We look for a crystal among 11 lead-doped crystals with a change in volume per atom of 4.138 %, to within 0.200 %. Each run covers one candidate, with SevenNet-l3i5+D3(BJ) in SevenNet. The distance to the site's neighbours of each candidate is known from earlier calculations:

| candidate | crystal structure | defect | mean distance to neighbours (Å) |
|---|---|---|---|
| Al2Ru | Fddd | Pb-doped, cell of 48 atoms | 2.728 |
| GaAlN2 | R3m | Pb-doped, cell of 28 atoms | 2.210 |
| In2AsP | R3m | Pb-doped, cell of 28 atoms | 2.730 |
| CaP | P-62m | Pb-doped, cell of 36 atoms | 2.531 |
| LiCoO2 | R-3m | Pb-doped, +2% biaxial strain in the (0001) plane, cell of 52 atoms | 2.171 |
| Sb2TeSe2 | R-3m | Pb-doped, cell of 35 atoms | 3.093 |
| Ga4GeO8 | C2/m | Pb-doped, cell of 26 atoms | 2.245 |
| GaIn3Te2Se2 | P3m1 | Pb-doped, cell of 32 atoms | 2.889 |
| Ag3SbS3 | R3c | Pb-doped, cell of 28 atoms | 2.727 |
| Ga3InSe2S2 | P3m1 | Pb-doped, cell of 32 atoms | 2.744 |
| AlInO3 | R32 | Pb-doped, cell of 40 atoms | 2.296 |

Earlier results show that for lead-doped crystals the distance to the site's neighbours and the change in volume per atom mostly move in opposite directions: a larger distance to the site's neighbours, a smaller change in volume per atom. The choice follows this rule.

The first candidate is Pb-doped Al2Ru, with a change in volume per atom of 1.599 %.

Below target. The next candidate, Pb-doped AlInO3, has a smaller distance to the site's neighbours of 2.296 Å and gives 3.716 %.

A straight line through the last two results puts the target at a distance to the site's neighbours of about 2.210 Å. Of the remaining candidates, Pb-doped GaAlN2 comes nearest (2.210 Å) and gives 4.041 %.

This crystal is therefore the one looked for. Search complete after three runs.